There are 12 crystals of four elements to choose from. The target is a formation energy of 0.55 eV/atom, with a tolerance of 0.08 eV/atom. The candidates are calculated one after another with PBEsol in SIESTA.

We begin with known values. The following table gives the volume per atom of each candidate from earlier calculations.

| candidate | structure | volume per atom (Å³) |
|---|---|---|
| Cs2TaNbO6 | Fm-3m | 13.74 |
| Ge4SnPb4C | R3m | 29.07 |
| Co3PtRuSi10 | Imm2 | 13.73 |
| ZnCdTeSe | P3m1 | 28.53 |
| ZrPdSiGe | Pm | 16.81 |
| MnMoAsP | P3m1 | 14.23 |
| NbCd2SbAs4 | Pmm2 | 27.65 |
| Ca6SiCO2 | Fm-3m | 19.22 |
| AlGaCu2O4 | R-3m | 10.47 |
| HfTi2NiSi4 | Pm | 14.81 |
| Ga2InCuO4 | P-6m2 | 11.94 |
| Si5GeSnC3 | Cm | 14.85 |

Among crystals of four elements, a larger volume per atom mostly goes with a higher formation energy. This is known from earlier results. It helps us choose the next candidate.

The first crystal to be calculated is MnMoAsP. It gives -0.41 eV/atom. The result falls short of the target. The next crystal needs a larger volume per atom. Ca6SiCO2 fits this with 19.22 Å³. Its result is -1.24 eV/atom. Against the rule of thumb, Ca6SiCO2 moved the result away from the target. This shows that the volume per atom is not all that counts. The search is not finished yet. Since the value is too low, the search moves to a larger volume per atom. The next candidate is Ge4SnPb4C, with 29.07 Å³. It gives 0.57 eV/atom. The result lies within the tolerance. This crystal is the answer, found after three runs.